**Exercise: setting the mean nearest-neighbour distance of FeCoB (Pbcm) by changing the strain along [001] under uniaxial stress**

At which strain along [001] under uniaxial stress does the mean nearest-neighbour distance of FeCoB (Pbcm) reach 2.1371 Å, within 0.0002 Å? We answer this with PBE calculations in VASP 6.6.1. The available runs cover -0.75, 0, +0.75 and +1.5 %, and no other settings.

Our first run is at 0 %. The result is 2.1324 Å. At this point the result is too low, and stretching a crystal usually moves its atoms apart. The search therefore continues with +0.75 %, which yields 2.1371 Å. That meets the target of 2.1371 Å within the tolerance, and the search ends.